It was to be found which of 12 crystals that contain niobium reaches a bulk modulus of 160.22 GPa, within 4.00 GPa. For this, the candidates were calculated one at a time with PET-MAD-S 1.6, using UPET.

For each candidate the formation energy was known beforehand from earlier calculations, as shown in the following table.

| candidate | formation energy (eV/atom) |
|---|---|
| NbW2Ge6 (C222) | 0.005 |
| TaNbWC3 (I4mm) | -0.400 |
| Ta5NbC6 (Pmmm) | -0.729 |
| TiNbSi2 (Pmmm) | -0.427 |
| TaNb2AlW4 (P4/mmm) | 0.000 |
| TaNbSi4 (P2) | -0.498 |
| Hf2NbCN2 (Immm) | -1.505 |
| HfTiNbN3 (I4mm) | -1.700 |
| Nb6AlIn (Pm-3) | -0.139 |
| HfNbN2 (P4/mmm) | -1.525 |
| Zr2TiNbN4 (C2/m) | -1.744 |
| TaNbC (P3m1) | -0.674 |

Earlier results for crystals that contain niobium show that those with a higher formation energy mostly have a lower bulk modulus, and this was used to guide the choice of candidates.

The first calculation was done for TaNb2AlW4 and gave a bulk modulus of 207.86 GPa.

Too high a result was obtained, and the next candidate, NbW2Ge6, was picked for its higher formation energy of 0.005 eV/atom. Its result is 159.38 GPa.

The tolerance is met, so this is the crystal that was being looked for.